Our goal was an in-plane stress of 1.13 GPa, within 0.10 GPa, for Al7As6P (Imm2). The question was which biaxial strain in the (001) plane gave this, and we found out by calculation with PBE in GPAW. We could only run calculations at -1, -0.5, +0.5 and +1 %, so we limited the search to these settings.

As a starting point we chose +0.5 %. The result was 0.54 GPa. At this point the value was too low. We knew that more stretching needs more tensile stress, so we chose +1 % as the next setting, on the side that this pointed to. It gave 1.06 GPa. This met the target of 1.13 GPa within the tolerance, so we stopped.